Search log for AgInTe2 (I-42d): which share of Te replaced by S gives a volume per atom of 26.9 Å³, with a tolerance of 0.5 Å³? Each point is a PET-MAD-S 1.6 calculation in UPET 0.3.1. Runs can be done at 0, 25, 50, 75 and 100 % only.

Run 1, at 0 %, comes out at 34.0 Å³. With the starting run at the edge of the range and its value too high, all remaining candidates lie on one side. Result for 50 %: 28.8 Å³. A straight line through the last two runs reaches the target near 68 %. The nearest available setting is 75 %, which gives 26.6 Å³. That is within tolerance, so the search stops here.